# Dependence of the volume per atom of Hf2TiVO8 (Cm) on biaxial strain in the (100) plane

A target volume per atom of 13.119 Å³ for Hf2TiVO8 (Cm), within 0.030 Å³, is approached by varying the biaxial strain in the (100) plane, with each run computed using PBEsol in the unnamed plane-wave code. No settings other than -2, -1, 0, +1 and +2 % were available for the calculations.

A value of 13.196 Å³ results from the initial calculation at +2 %. Because stretching a crystal usually gives it more volume and the current value was too high, 0 % was chosen for the next run, giving 12.926 Å³. From a straight line through the two most recent results, the target is expected at about +1.4 %. At +1 %, the nearest available setting, 13.061 Å³ is obtained. No setting meets the tolerance. The neighbouring settings +1 % and +2 % give results either side of the target of 13.119 Å³, but neither lies close enough. The nearer is +1 %, with 13.061 Å³, and a straight line between the two results reaches 13.119 Å³ at about +1.4 %.